The mean nearest-neighbour distance of ZrAsBr (single layer) as a function of strain along the line at right angles to a shortest lattice vector under uniaxial stress

We want to find the strain along the line at right angles to a shortest lattice vector under uniaxial stress at which ZrAsBr (single layer) has a mean nearest-neighbour distance of 2.6729 Å, to within 0.0004 Å. The calculations use PBEsol in GPAW 26.7.0. In this set of calculations, runs are possible at -1.2, 0, +1.2 and +2.4 % and nowhere in between.

Our first calculation is at 0 %, and it gives 2.6719 Å.
We are too low at the moment. Recall that stretching a crystal usually moves its atoms apart. Following that, we try +2.4 % next, which gives 2.6739 Å.
Going by a straight line through the two latest runs, the target sits at about +1.2 %. We run at +1.2 % and obtain 2.6728 Å.
This lands close enough to 2.6729 Å, and we stop.